Screening crystals that contain palladium by maximum atomic spin moment

We search 9 crystals that contain palladium for a maximum atomic spin moment of 3.08 μB, within 0.04 μB, calculating one candidate at a time with PBEsol in VASP. From earlier calculations we already have the volume per atom of each candidate, and we put them in a table.

```
candidate	volume per atom (Å³)
Fe2Co3Ni3Pd (P31m)	11.1
MnPd5 (Cmmm)	14.4
Fe3Pd4Pt (Pmmm)	13.7
FeCoPd (Pmm2)	12.3
MnFePdPt (Pmm2)	13.7
FePd3 (C2/m)	14.0
Mn3Pd3AsP2 (P-6)	13.9
Ni7Pd (Fm-3m)	11.0
Mn3PdN (Pm-3m)	11.5
```

If we look at earlier results for crystals that contain palladium, a larger volume per atom mostly comes with a larger maximum atomic spin moment. We choose the next candidate with that in mind.

First up is FeCoPd. It comes out at 2.93 μB.

That lands too low. We choose Fe3Pd4Pt, which has a larger volume per atom of 13.7 Å³, and get 3.10 μB.

Here we find it: this is the crystal we are after.